At which biaxial strain in the (0001) plane does the minimum optical phonon frequency of LiIO3 (P6_3) reach 89.4 cm⁻¹, within 2.0 cm⁻¹? We answer this with a series of PBE calculations in VASP 6.6.1. Because the runs could be performed only at -2, -1, 0, +1 and +2 %, the search for the wanted value is restricted to these settings.

At 0 %, the initial run gives 81.7 cm⁻¹. This is too low, and a single run does not show which way to go, so a second run is made at +1 %. It gives 72.5 cm⁻¹. Drawing a straight line through the last two results places the target near −0.8 %. The run at −1 %, the nearest possible setting, gives 89.8 cm⁻¹. The result falls within the tolerance, which ends the search after three runs.